## Identifying a crystal with a required phonon-limited resistivity at 300 K among crystals that contain tantalum

This section describes a search among 10 crystals that contain tantalum for a phonon-limited resistivity at 300 K of 21 μΩ cm (tolerance 2 μΩ cm). Candidates were calculated sequentially with PBEsol in the unnamed plane-wave code.

Each candidate's Drude plasma energy is already known from earlier calculations, and the values are tabulated as follows.

```
candidate           Drude plasma energy (eV)
TaMoC2 (P-3m1)                         4.958
TaWSi (Ima2)                           4.265
TaMoSi (Fmmm)                          4.031
TaPt3 (Cu3Au type)                     4.371
TiTa2Mo3 (P4/mmm)                      7.556
ZrTaVN3 (P-6)                          3.193
Ta2Mo3 (I4/mmm)                        7.241
TaW2N3 (P-62m)                         6.382
TaCo3 (Cu3Au type)                     4.412
Ta2VCN2 (P3m1)                         3.687
```

For crystals that contain tantalum, earlier calculations indicate that the phonon-limited resistivity at 300 K is mostly lower where the Drude plasma energy is higher. This relation informed the order in which candidates were examined. For TaMoSi, taken first, the result is 53 μΩ cm. The value lies above the target. The next candidate, TaW2N3, has a higher Drude plasma energy of 6.382 eV and yields 21 μΩ cm. Its value matches the target of 21 μΩ cm within the tolerance, so this is the crystal being looked for.